# Which biaxial strain in the (0001) plane gives MnInO3 (P6_3/mmc) the wanted volume per atom

Target: a volume per atom of 11.17 Å³, within 0.02 Å³, for MnInO3 (P6_3/mmc). Setting varied: biaxial strain in the (0001) plane. Method: PBEsol in VASP. The accessible settings are limited to -2.4, -1.6, -0.8 and 0 %.

Starting at -1.6 %, the value is 11.28 Å³. The value so far is too high. Since stretching a crystal usually gives it more volume, the next run uses -2.4 %, which gives 11.18 Å³. The result lies close enough to 11.17 Å³, within the tolerance, and the search is complete.